We look for the biaxial strain in the (100) plane that gives GaIn3P4 (Cm) a mean nearest-neighbour distance of 2.473 Å, within 0.001 Å. Each run is a PBE calculation in VASP. Runs were possible at a fixed set of settings only. These were -1, -0.5, 0, +0.5 and +1 %.

A first calculation at 0 % gives 2.485 Å. The search tries -0.5 % next and gets 2.479 Å. The reason for this choice is simple. The value was too high, and stretching a crystal usually moves its atoms apart.

A linear estimate from the last two results points to about -1.00 %. We run the closest setting, -1 %, and get 2.473 Å. That is within the tolerance, and the search ends.